Search over strain along [001] under uniaxial stress for the wanted density of Ta3Nb3C4N2 (Pm)

The question for Ta3Nb3C4N2 (Pm) is at which strain along [001] under uniaxial stress its density reaches 10.43 g/cm³, within 0.01 g/cm³. We are answering it with PET-OMAD-S calculations in UPET 0.3.1. We can carry out the calculations at 0, +1.5, +3 and +4.5 %, and at no other settings.

The first run, at 0 %, gives 10.58 g/cm³. So far the result is too high. Since stretching a crystal usually lowers its density, we moved to +3 % next, and that gave 10.43 g/cm³. We are now within the tolerance of the target, so no further runs are needed. In total the search took two runs.